### Picking one crystal from crystals of two elements by its density

Goal: find which of 9 crystals of two elements has a density of 8.97 g/cm³, within 0.30 g/cm³. The density is calculated for one candidate at a time with PBEsol+D4 in GPAW 26.7.0.

The mean atomic mass is already known for every candidate and is listed below.

| candidate | structure | mean atomic mass (u) |
|---|---|---|
| TiSi | Cmmm | 37.98 |
| Ti3Nb | Cu3Au type | 59.13 |
| NbW | Cmmm | 138.37 |
| Ag3Au | Cu3Au type | 130.15 |
| CrN | zinc blende | 33.00 |
| NbRu3 | Cu3Au type | 99.03 |
| Fe3Ge | Fm-3m | 60.04 |
| CuCl2 | P4/mmm | 44.82 |
| CdSe | wurtzite | 95.69 |

Among crystals of two elements, a higher mean atomic mass has mostly gone with a higher density in earlier results, so that guides which candidate to try.

First candidate: CrN, with a density of 5.38 g/cm³. To raise the result, the next crystal has a higher mean atomic mass: Fe3Ge, at 60.04 u. Its calculation gives 8.95 g/cm³. Close enough to 8.97 g/cm³, so this crystal is the one looked for.